This search determines the pressure that brings the change in volume per atom of NbMoSeS3 (P3m1) to -2.1 % (tolerance 0.1 %). Each run is a rev-vdW-DF2 calculation in CP2K 2026.2. Runs are available only at 0.5, 1, 1.5 and 2 GPa.

We begin at 0.5 GPa and obtain -1.1 %. A run at one limit of the range gave a value that is too high. The search can only move inward from there. Next comes 1 GPa, with a result of -2.1 %. The search is complete after two runs, since this value is within the tolerance.